At which strain along [0001] under uniaxial stress does the transverse strain of ZnO (wurtzite) come to −0.60 %, within 0.06 %? This question is answered here with PBE calculations in VASP 6.6.1. Only the settings -2, -1, +1 and +2 % were available for the runs.

The first run, at +1 %, gives −0.31 %. It is known that a crystal that is stretched in one direction usually shrinks across it. As the current value was too high, this pointed towards +2 %, and that run returned −0.61 %. This value is sufficiently close to the target, and so no further runs were needed. By interpolating between the runs, exactly −0.60 % would correspond to a setting of about +1.97 %.